Which biaxial strain in its plane gives BN (single layer) a maximum zone-centre phonon frequency without LO shift of 1252.69 cm⁻¹, to a tolerance of 8.00 cm⁻¹? Runs with PBEsol in VASP settle the question. Only the settings 0, +0.8, +1.6 and +2.4 % may be used for the runs.

A first run at +2.4 % gives 1230.75 cm⁻¹.

The search began at the end of the range. That first value was too low. So the remaining settings all lie on one side. Next comes +1.6 %, which gives 1272.61 cm⁻¹. No available setting meets the target. Settings +1.6 % and +2.4 % are adjacent and bracket 1252.69 cm⁻¹, yet both miss it by more than the tolerance. The nearer result, 1272.61 cm⁻¹, comes from +1.6 %, and a straight line between the two results crosses the target at roughly +1.98 %.